It is asked at which pressure the lattice parameter c of Sc2GaPt8Sb (R3m) reaches 25.3965 Å, within 0.0300 Å. The question is answered by calculations with PET-OMAD-S in UPET. The settings open to calculation are restricted to 0, 3, 6 and 12 GPa.

The first run, at 0 GPa, gives 26.0781 Å. The value obtained so far is too high. Since pressure usually shortens the lattice parameters, the next run is made at 3 GPa, which gives 25.8651 Å.

A straight line drawn through the last two points meets the target at about 9.6 GPa. The next run is carried out at the nearest available setting, 12 GPa, with the result 25.3871 Å. Since this falls within the tolerance, the search is complete, three runs having been made.